Aim: find the pressure at which Ba2LaTaO6 (Pmm2) has a band gap of 1.727 eV, within 0.060 eV. Method: PBEsol, run in SIESTA 5.4.2. No setting other than 0, 2, 4 and 8 GPa can be run.

At 4 GPa, the first calculation gives 2.336 eV. The value is above the target. With only one run the direction is unclear, so 8 GPa is tried next, giving 1.750 eV. The result is within the tolerance. The search is complete after two runs.